Memo: biaxial strain in the (001) plane needed to reach a target mean nearest-neighbour distance for RuSb2 (Pnnm)

To find the biaxial strain in the (001) plane that brings the mean nearest-neighbour distance of RuSb2 (Pnnm) to 2.6640 Å (within 0.0050 Å), a series of PET-MAD-S 1.6+D3(BJ) calculations was run in UPET. Runs are available only at -2.4, -1.2, 0, +1.2 and +2.4 %.

At −2.4 %, the starting point, the result is 2.5761 Å. Current result: too low. It is known that stretching a crystal usually moves its atoms apart. That points to 0 %, which gives 2.6366 Å. On a linear estimate the target lies at about +1.1 %. Running at the nearest available setting, +1.2 %, yields 2.6663 Å. Since this is within tolerance, the search ends after three runs.

All runs described above are listed below in the order they were made.

| strain (%) | mean nearest-neighbour distance (Å) |
|---|---|
| −2.4 | 2.5761 |
| 0 | 2.6366 |
| 1.2 | 2.6663 |